## Search over share of Pb replaced by Sn for the target Poisson's ratio of PbS (rock salt)

For PbS (rock salt), the share of Pb replaced by Sn is varied until the Poisson's ratio equals 0.2771 within 0.0006. Each run is a PBEsol calculation in GPAW. The set of permitted settings is 0, 25, 50, 75 and 100 %. Runs outside this set are not possible.

The first run, at 0 %, gives 0.2712. The first run used an end setting of the range and the result was too low. Only settings on one side remain. The next run uses 50 %, which gives 0.2767. The target of 0.2771 is met within tolerance, and the search stops here.